The volume per atom of Hf3Nb3C5 (Cm) is to be brought to 12.770 Å³, with a tolerance of 0.030 Å³, by varying the biaxial strain in the (100) plane. All values are obtained from PBE calculations in VASP 6.6.1. Only a limited set of settings is available for the calculations, namely -3, -2, -1 and 0 %.

At 0 %, the calculation yields 12.945 Å³.

It is known that stretching a crystal usually gives it more volume. With the current value too high, the setting is therefore moved to −2 %, and 12.597 Å³ is obtained.

Drawing a straight line through the two most recent results places the target at about −1.0 %. The calculation is carried out at −1 %, the setting closest to this, giving 12.772 Å³.

The result agrees with the target within the tolerance, so the search is stopped after three runs.